The share of Ba replaced by Pb at which BaSe (rock salt) reaches a target Poisson's ratio

We ask at which share of Ba replaced by Pb the Poisson's ratio of BaSe (rock salt) reaches 0.2772, within 0.0006. We answer this with PET-OMAD-S calculations in UPET. Calculations are available only at 0, 25, 75 and 100 %.

We start at 25 %. This gives 0.2792. This value is too high. One run does not show the direction, so we try 0 %. It gives 0.2760. The search ends without a setting inside the tolerance. The target, 0.2772, falls between the results of the neighbours 0 % and 25 %. Of these, 0 % is closer, at 0.2760. A linear estimate places the target at about 9 %.